Search among crystals of two elements for a given longitudinal speed of sound

A longitudinal speed of sound of 7.67 km/s, with a tolerance of 0.10 km/s, is to be found among 15 crystals of two elements. Each candidate is calculated separately with PBEsol in GPAW 26.7.0. Earlier calculations provide mean nearest-neighbour distance for all candidates, as summarised below.

| candidate | structure | mean nearest-neighbour distance (Å) |
|---|---|---|
| NiF2 | rutile | 1.984 |
| CoGe | CsCl type | 2.500 |
| AlNi | P4/mmm | 2.482 |
| SrIn2 | P6/mmm | 3.092 |
| Si5Sn | Imm2 | 2.385 |
| CaPd | CsCl type | 3.011 |
| ReO3 | ReO3 type | 1.872 |
| SrMg | CsCl type | 3.580 |
| Zn3W | Cu3Au type | 2.690 |
| AlIr | CsCl type | 2.592 |
| CaTl3 | Cu3Au type | 3.360 |
| Ge3Pb | P-4m2 | 2.557 |
| Ge5Sn3 | P-43m | 2.555 |
| SrS | rock salt | 2.991 |
| Mg2Pb | antifluorite | 2.952 |

The choice was guided by a trend seen in earlier results for crystals of two elements: a larger mean nearest-neighbour distance mostly comes with a lower longitudinal speed of sound.

The first candidate is Ge3Pb, for which a longitudinal speed of sound of 3.66 km/s is obtained.

To bring the result up, ReO3 was tried, having a smaller mean nearest-neighbour distance of 1.872 Å. It gives 7.64 km/s.

This crystal meets the tolerance and is the one that was looked for.